Using PBEsol in Quantum ESPRESSO 7.5, we look for the biaxial strain in the (001) plane at which the band gap of WSnO5 (Pmc2_1) comes to 0.9 eV, with a tolerance of 0.1 eV. Only the settings -1.5, -0.75, 0, +0.75 and +1.5 % are open to us for calculations.

The search starts at 0 %, where the result is 0.5 eV. The value lies below the target. Since a single run does not tell us the direction, we try +0.75 % next and obtain 0.3 eV.

A straight line through the last two runs reaches the target at about -1.50 %. The nearest available setting is -1.5 %, which gives 0.9 eV. This lies within the tolerance of the target, so the search ends after three runs.